The task is to find the strain along [010] under uniaxial stress that puts the volume per atom of GaIn3N4 (Pm) at 15.06 Å³, with a tolerance of 0.01 Å³. We calculate with MACE-MPA-0, using MACE 0.3.16. The available settings are 0, +1, +2 and +3 %. There are no runs at any other setting.

The first calculation, at 0 %, yields 14.93 Å³.

Current value: too low. The physics says that stretching a crystal usually gives it more volume, so the next setting is +2 %, and it yields 15.06 Å³. That is close enough to 15.06 Å³, within the tolerance, so the search ends after two runs.